Finding the strain along [100] under uniaxial stress that gives TiVSi2Ge2 (F222) its wanted uniaxial stress

The task: find the strain along [100] under uniaxial stress that gives TiVSi2Ge2 (F222) a uniaxial stress of -4.54 GPa, within 0.40 GPa. We use PET-OMAD-S in UPET 0.3.1. The available runs use -1.6, -0.8, +0.8 and +1.6 %, and nothing lies in between.

We start at -0.8 % and obtain -2.12 GPa. At this point the value is too high. The next run uses -1.6 %, because more stretching needs more tensile stress, and it gives -4.43 GPa. This meets the target of -4.54 GPa within the tolerance, after two runs in total.